This entry determines, by WC calculations in SIESTA, the pressure at which HfWO5 (Pmma) attains a density of 8.476 g/cm³ within 0.020 g/cm³. The available settings are limited to 0, 2.5, 5 and 10 GPa. No other settings can be run.

Beginning with 5 GPa, I get 8.582 g/cm³. Because pressure raises the density, a value that is too high tells me which side to search. I choose 2.5 GPa and obtain 8.485 g/cm³. This is within the tolerance, so I stop here.